Which strain along [1-100] under uniaxial stress gives Ta3Nb3Ru2C4 (P-3m1) a uniaxial stress of 2.90 GPa? The tolerance is 0.60 GPa. Runs with MACE-MPA-0 in MACE 0.3.16 settle this. Only the settings -2, -1, +1 and +2 % are available for runs.

Starting at +2 % gives a value of 6.07 GPa. It is known that more stretching needs more tensile stress. The value reached so far is too high. The next run therefore uses −1 %. Its result is −3.11 GPa.

The last two runs define a straight line. It meets the target at about +1.0 %. At +1 %, the nearest setting, the value is 3.04 GPa. This value counts as a match for the target of 2.90 GPa. The search ends here.